# Finding the biaxial strain in the (100) plane that gives ScNbGe2 (Pmn2_1) a specified volume per atom

This problem asks for the biaxial strain in the (100) plane that brings the volume per atom of ScNbGe2 (Pmn2_1) to 17.768 Å³, within 0.020 Å³. Each run is a PBE calculation in GPAW 26.7.0. Calculations can be carried out only at the following settings: -0.75, 0, +0.75 and +1.5 %.

A first run is made at +1.5 %. It gives 18.078 Å³. The result so far is too high, and since stretching a crystal usually gives it more volume, the setting +0.75 % is the appropriate next step. It gives 17.925 Å³. A linear estimate from the last two results places the target at about -0.02 %. The closest setting available, 0 %, gives 17.773 Å³. This result is acceptable within the tolerance, which ends the search.